Search among crystals of space group R3m for a given density

Sought: a crystal, out of 12 crystals of space group R3m, whose density is within 0.300 g/cm³ of 6.899 g/cm³. Method: r2SCAN. Program: VASP 6.6.1. One candidate per run. The mean atomic mass of each candidate is already known:

```
candidate    mean atomic mass (u)
K4MgAsP                      40.9
Zn4GeO5                      41.4
TiTaNb2Ru8                  101.9
Nb5Ge2SnC2                   75.3
Zn2HgS3                      71.3
Zn3BeS4                      41.7
Be4CdSe2S3                   40.3
ScSbO3                       42.9
SrHfO2                       74.5
Ga2In2AsP3                   67.1
HfTaVC2                      86.9
ZnHg7Te5Se3                 146.5
```

In earlier results for crystals of space group R3m, mean atomic mass and density mostly rise together, with a higher mean atomic mass corresponding to a higher density. Candidates are chosen accordingly.

Be4CdSe2S3 is taken first. Result: 3.808 g/cm³.

Below target, so the next choice is SrHfO2, with a higher mean atomic mass of 74.5 u. It yields 6.671 g/cm³.

With a deviation from 6.899 g/cm³ inside the tolerance, this crystal is the one sought.